## Search over biaxial strain in its plane for a target minimum direct gap of ZrPI (single layer)

Calculations with PBEsol in the unnamed plane-wave code are used to find the biaxial strain in its plane at which the minimum direct gap of ZrPI (single layer) comes to 1.89 eV, within 0.01 eV. The runs are limited to 0, +1, +2 and +3 %, and no other settings can be calculated.

A first run was made at 0 %, giving 1.83 eV. Since the first run, at an extreme setting, gave a value that was too low, the settings on one side only are left. The next run is made with +1 %, giving 1.86 eV.

Drawing a straight line through the last two results gives about +2.0 % for the target. At +2 %, the nearest setting available, 1.89 eV was found. The result lies within the tolerance of the target, and no further runs are made. In total, three runs were required.